## Matching a target surface energy among films with (11-20) faces

We look for a surface energy of 0.361 J/m², within 0.030 J/m², among 13 films with (11-20) faces. Each candidate is calculated in turn with PBE in GPAW 26.7.0. For each candidate, the mean nearest-neighbour distance is already available from earlier work. The table lists them.

```
candidate,crystal structure,film,mean nearest-neighbour distance (Å)
GaSe(11-20),NiAs type,5.8 Å,2.7115
LiScS2(11-20),R-3m,5.5 Å,2.4759
AlInS3(11-20),R3c,9.5 Å,2.3471
TaPbSe2(11-20),P-6m2,3.5 Å,2.6779
Ti2C(11-20),R-3m,6.2 Å,2.0505
Ga2CS(11-20),R3m,3.5 Å,2.0367
NaGeN(11-20),P6_3mc,9.3 Å,2.0921
CdSnTe2(11-20),R-3m,8.9 Å,2.8590
AuGe2SbTe5(11-20),P3m1,6.3 Å,2.7302
CaAl2SiPb(11-20),P3m1,6.5 Å,2.6800
Pb2TeSe(11-20),R-3m,6.8 Å,3.0721
CdHgS2(11-20),P3m1,4.2 Å,2.4761
SnPbTe2(11-20),R-3m,6.9 Å,3.1250
```

Earlier results for films with (11-20) faces show that those with a larger mean nearest-neighbour distance mostly have a lower surface energy. This guides the choice of the next candidate.

Candidate 1 is AuGe2SbTe5(11-20). The calculation gives 0.225 J/m². Since the value lies below the target, we take TaPbSe2(11-20), whose mean nearest-neighbour distance is smaller at 2.6779 Å. Its result is 0.717 J/m². Above the target. Next is GaSe(11-20), with a mean nearest-neighbour distance of 2.7115 Å, which is larger. The calculation gives 0.361 J/m². That matches the target 0.361 J/m² within the tolerance, and the search ends after three runs.